At which thickness of a film with (11-20) faces does the electron affinity of MgZn2CdS4 (P3m1) come to 3.22 eV, within 0.02 eV? We determine this with PBE+D3(BJ) in GPAW. For the structures, we rely on a prior relaxation with PBEsol. Calculations are possible at 3.9, 5.9, 7.8 and 9.8 Å and at no intermediate or further settings.

The search begins at 7.8 Å, where the result is 3.67 eV. The value is too high. With only one run we cannot tell the direction, so we try 9.8 Å as well and obtain 3.68 eV. We reverse direction and run at 5.9 Å, since the last step leads away from the target. This yields 3.54 eV. Continuing in the same direction, we calculate at 3.9 Å and get 3.23 eV. With this value inside the tolerance, no further run is needed.